Candidates are calculated one after another until one has a density of 18.04 g/cm³, within 0.60 g/cm³. The pool holds 15 crystals of space group P6_3/mmc. The method is PBE in the unnamed code.

The following table lists each candidate with its mean atomic mass.

<table>
<tr><th>candidate</th><th>mean atomic mass (u)</th></tr>
<tr><td>Cs3Sc2I9</td><td>116.48</td></tr>
<tr><td>ZrC3</td><td>31.81</td></tr>
<tr><td>Nb2W</td><td>123.22</td></tr>
<tr><td>SiC2</td><td>17.37</td></tr>
<tr><td>Ir3O</td><td>148.16</td></tr>
<tr><td>Nb2SiO2</td><td>49.18</td></tr>
<tr><td>ZrC</td><td>51.62</td></tr>
<tr><td>AlCr2C</td><td>35.75</td></tr>
<tr><td>Ir2Ru</td><td>161.84</td></tr>
<tr><td>TiB2</td><td>23.16</td></tr>
<tr><td>InB3</td><td>36.81</td></tr>
<tr><td>Y</td><td>88.91</td></tr>
<tr><td>Ga3Tl</td><td>103.39</td></tr>
<tr><td>MgO3</td><td>18.08</td></tr>
<tr><td>CoTeH</td><td>62.51</td></tr>
</table>

Earlier results for crystals of space group P6_3/mmc show a trend. Those with a higher mean atomic mass mostly have a higher density. This guides the choice of candidate. The calculation for Nb2SiO2 comes first. Its density is 5.39 g/cm³. This is below the target. The next candidate should have a higher mean atomic mass. The choice is Ir2Ru (161.84 u), which gives 18.82 g/cm³. If the last two results are joined by a straight line, the target corresponds to a mean atomic mass of roughly 155.30 u. Among those not yet calculated, Ir3O (148.16 u) is nearest, and the result is 18.05 g/cm³. This result meets the target of 18.04 g/cm³. The search ends with this crystal.